We now ask which of 13 crystals of space group Pmmm has a Fermi velocity of 6.141 ×10⁵ m/s, within 0.100 ×10⁵ m/s, calculating the Fermi velocity for one candidate at a time with r2SCAN in GPAW.

The table below gives the volume per atom of every candidate, taken from earlier calculations.

| candidate | volume per atom (Å³) |
|---|---|
| ZrTaSi2 | 16.828 |
| TiVSi2 | 13.633 |
| ZrWSi2 | 16.037 |
| Ti2SiGe | 15.257 |
| ZrTaSiGe | 17.382 |
| TiTaW2 | 16.464 |
| NiPtRu2 | 13.361 |
| AlAgPtRh | 14.977 |
| CoPdPtW | 14.241 |
| CoIrRuW | 13.407 |
| TiAl2W | 15.514 |
| Ti2AlCu | 15.037 |
| Ta2SiGe | 16.182 |

Since earlier results for crystals of space group Pmmm mostly pair a larger volume per atom with a higher Fermi velocity, we can use the volume per atom to steer the search among these candidates.

1. The first candidate is CoPdPtW, and the calculation gives a Fermi velocity of 2.774 ×10⁵ m/s.
2. Since the value is too low, the search turns to a larger volume per atom, choosing ZrTaSi2 (16.828 Å³). It gives 6.092 ×10⁵ m/s.

Since this is within the tolerance of the target, this crystal is the one we were looking for.